For Bi2Te2Se (R-3m), we look for the strain along [11-20] under uniaxial stress that brings the band gap to 0.469 eV, within 0.010 eV. Each setting is calculated with r2SCAN+D3(BJ), using the unnamed plane-wave code. The calculations are limited to 0, +1.5, +3 and +4.5 %, and no other settings are possible.

We start at +4.5 % and obtain 0.277 eV. First run: extreme setting, value too low. Only the settings on one side remain, so +1.5 % comes next. Result: 0.474 eV. This is within the tolerance, so the search stops here.